## Crystals of space group P-43m that contain nitrogen: search by band gap

Problem: which of 8 crystals of space group P-43m that contain nitrogen has a band gap of 4.84 eV within 0.10 eV? The band gap is calculated one candidate at a time with r2SCAN in VASP. Structures: relaxed with PBE prior to these calculations. For every candidate the mean atomic mass is available in advance:

| candidate | mean atomic mass (u) |
|---|---|
| In4AsN3 | 72 |
| Al4P3N | 27 |
| SiGeC4N8 | 19 |
| Fe4N | 47 |
| In4P3N | 71 |
| ScAl3N4 | 23 |
| AlIn3N4 | 53 |
| B4P3N | 19 |

The choice is guided by earlier results for crystals of space group P-43m that contain nitrogen, in which a higher mean atomic mass was mostly accompanied by a smaller band gap.

Starting with ScAl3N4, the calculated band gap is 3.75 eV. Too low. Next: SiGeC4N8, with a lower mean atomic mass (19 u). Result: 4.90 eV. With this result the crystal matches the target of 4.84 eV within the tolerance, and the search stops.